At which thickness of a film with (100) faces does the electron affinity of SnSiO4 (I-4) reach 5.166 eV? A deviation of 0.020 eV is allowed. The runs use r2SCAN in the unnamed code. The settings at which a calculation may be performed are restricted to 5.3, 7.9, 10.5 and 13.1 Å.

At 5.3 Å, the first run yields 4.843 eV.

An end setting was tried first, and the value was too low. The remaining settings all lie on one side of it. Next comes 10.5 Å, which gives 5.037 eV.

The result came closer to the target. The next run moves further, to 13.1 Å. It yields 5.162 eV.

This is within the tolerance. The search ends here.